We searched for the share of N replaced by C that gave HfN (rock salt) a density of 13.489 g/cm³, within 0.060 g/cm³. The calculations used LDA in VASP. We could run the calculations at 0, 25, 50, 75 and 100 % and at no other settings.

We started at 25 %. The result was 14.061 g/cm³. The value lay above the target. One run could not tell us which way to move. At 75 %, we got 13.462 g/cm³. The target was 13.489 g/cm³, and this result fell within the tolerance. The search ended.